# BeSO4 (I-4): c-axis lattice thermal conductivity at 300 K against pressure

The question is what pressure brings the c-axis lattice thermal conductivity at 300 K of BeSO4 (I-4) to 21.5 W/(m K), give or take 0.5 W/(m K). It is settled by PBEsol calculations in VASP. Runs are possible only at 0, 1.5, 3 and 4.5 GPa.

First run at 0 GPa: the result is 11.9 W/(m K). The first run used the setting at one end of the range, and its value was too low. Only settings on one side remain, so 1.5 GPa is next. It gives 15.7 W/(m K). The step was in the right direction but fell short. A run at 3 GPa gives 19.1 W/(m K). Drawing a straight line through the last two results puts the target near 4.1 GPa. At 4.5 GPa, the nearest available, the value is 21.8 W/(m K). This lies close enough to the target of 21.5 W/(m K), and the search stops after four runs.